Among 9 crystals that contain nickel, one is wanted with a Fermi velocity of 4.90 ×10⁵ m/s, give or take 0.20 ×10⁵ m/s. The Fermi velocity comes from SCAN+rVV10 calculations in VASP, run for one candidate at a time. Here are the candidates together with their volume per atom, as found in earlier calculations.

```json
[
  {"candidate": "NiAuSnSb", "structure": "P3m1", "volume per atom (Å³)": 19.28},
  {"candidate": "NiO", "structure": "CsCl type", "volume per atom (Å³)": 8.57},
  {"candidate": "FeCo2Ni", "structure": "P2/m", "volume per atom (Å³)": 10.77},
  {"candidate": "FeNi", "structure": "P4/mmm", "volume per atom (Å³)": 10.87},
  {"candidate": "FeNiPd2", "structure": "P2/m", "volume per atom (Å³)": 13.19},
  {"candidate": "InNiAuSn", "structure": "P3m1", "volume per atom (Å³)": 18.94},
  {"candidate": "NiRh2", "structure": "Immm", "volume per atom (Å³)": 12.48},
  {"candidate": "FeNiPt2", "structure": "P2/m", "volume per atom (Å³)": 13.19},
  {"candidate": "NiAuPdSn", "structure": "P3m1", "volume per atom (Å³)": 17.56}
]
```

In earlier results for crystals that contain nickel, the ones with a larger volume per atom mostly had a higher Fermi velocity as well. This serves as a guide for the search.

A first calculation for FeNiPd2 yields a Fermi velocity of 4.51 ×10⁵ m/s. Since the result is below the target, a crystal with a larger volume per atom comes next. NiAuPdSn, at 17.56 Å³, gives 4.97 ×10⁵ m/s. That is close enough to 4.90 ×10⁵ m/s, which makes this the crystal the search was after.